Task: among 13 films that contain tellurium, find one with a surface energy of 0.384 J/m² (tolerance 0.020 J/m²). Method: MACE-MPA-0+D3(BJ), in MACE, one candidate per run.

Values of mean nearest-neighbour distance from earlier calculations are as follows.

| candidate | crystal structure | film | mean nearest-neighbour distance (Å) |
|---|---|---|---|
| MgZnTe2(11-20) | R3m | 4.4 Å | 2.633 |
| MgZnCdTe3(10-10) | P6_3mc | 11.6 Å | 2.712 |
| Sc6TeO12(11-20) | R-3 | 9.2 Å | 1.980 |
| SrTe(110) | rock salt | 11.9 Å | 3.266 |
| Zn4CdTeSe4(100) | Imm2 | 8.2 Å | 2.465 |
| MgTe(11-20) | wurtzite | 16.0 Å | 2.754 |
| CdAg2SiTe4(100) | I-42m | 9.4 Å | 2.605 |
| MgCdTe2(11-20) | P3m1 | 7.0 Å | 2.769 |
| Al2TeC(11-20) | R3m | 3.6 Å | 2.071 |
| RbAuTe(001) | Pmma | 21.6 Å | 2.966 |
| Mg4Te3Se(11-20) | P3m1 | 4.5 Å | 2.642 |
| ZnHg4Te5(100) | I-4m2 | 7.0 Å | 2.749 |
| GaInTeS(100) | Pmn2_1 | 6.1 Å | 2.569 |

The choice is guided by earlier results for films that contain tellurium, in which those with a larger mean nearest-neighbour distance mostly have a lower surface energy. Run 1, Al2TeC(11-20): 0.692 J/m². The result exceeds the target. Next: Zn4CdTeSe4(100), whose mean nearest-neighbour distance is larger (2.465 Å). Result: 0.461 J/m². The linear estimate for the mean nearest-neighbour distance is about 2.596 Å, and of the remaining candidates CdAg2SiTe4(100) comes nearest, with 2.605 Å. It gives 0.650 J/m². With CdAg2SiTe4(100), the result moved away from the target. The rule of thumb fails here, so mean nearest-neighbour distance is not the only factor. The search continues. Since the last result is too high, the next candidate has a larger mean nearest-neighbour distance: RbAuTe(001), at 2.966 Å, giving 0.249 J/m². Estimate (straight line, last two results): mean nearest-neighbour distance of 2.844 Å. Remaining candidate closest to it: MgCdTe2(11-20), 2.769 Å. Result: 0.381 J/m². This crystal is the one sought, and the search ends.